# Search for the pressure that gives NbMoSnSe6 (P3m1) a target density

The question is at which pressure the density of NbMoSnSe6 (P3m1) reaches 6.69 g/cm³, within 0.04 g/cm³. Calculations with vdW-DF-cx in SIESTA answer it. No runs can be made at settings other than 0, 2, 4 and 8 GPa.

Run 1: 0 GPa. Result: 6.34 g/cm³. Status: the value is too low. Known relation: pressure raises the density. Next setting: 4 GPa. Result: 6.83 g/cm³.

The last two results define a straight line. It meets the target near 2.9 GPa. The next run is at 2 GPa, the nearest available setting, and gives 6.61 g/cm³. The search ends without a match. The target, 6.69 g/cm³, falls between the results for 2 GPa and 4 GPa. These two settings are adjacent. Neither lies within the tolerance. The best result is 6.61 g/cm³, obtained with 2 GPa. Interpolating linearly gives about 2.7 GPa.